**SiC (rock salt): which strain along [111] under uniaxial stress gave the maximum zone-centre phonon frequency without LO shift we were after**

We wanted to find the strain along [111] under uniaxial stress at which SiC (rock salt) had a maximum zone-centre phonon frequency without LO shift of 375.5 cm⁻¹, give or take 3.0 cm⁻¹. For that we ran PBE in GPAW 26.7.0. Only the settings 0, +1.2, +2.4 and +3.6 % are admissible for the calculations.

The first run, at 0 %, gave 395.8 cm⁻¹.

That first run, at the outermost setting, gave a value that was too high. Nothing lay past it, so we went the other way to +1.2 %, and the result was 377.5 cm⁻¹. So we had hit the target within the tolerance and stopped.